We seek the strain along [010] under uniaxial stress at which the volume per atom of TiIr3O8 (C2/m) equals 10.91 Å³ to within 0.01 Å³. The calculations use PBE as implemented in SIESTA 5.4.2. Runs are limited to 0, +1.2, +2.4 and +3.6 %, and no intermediate settings are available.

A first calculation is made at 0 % and gives 10.89 Å³.

So far the value is too low. It is known that stretching a crystal usually gives it more volume. The search therefore moves to +1.2 %, which gives 10.92 Å³.

The deviation from the target is now within the tolerance. In all, two runs were made.